Reaching a target lattice parameter c in AgBiSe2 (R-3m) by varying the share of Se replaced by S

Which share of Se replaced by S gives AgBiSe2 (R-3m) a lattice parameter c of 19.31 Å, within 0.04 Å? We find out by calculation with PBEsol in the unnamed plane-wave code. Runs are available only at 0, 12.5, 50, 75 and 100 %.

The first run, at 12.5 %, gives 19.20 Å. Too low so far. We cannot yet tell which way to move. The second run, at 0 %, yields 19.29 Å. The target was 19.31 Å. This result lies within the tolerance, so we stop after two runs.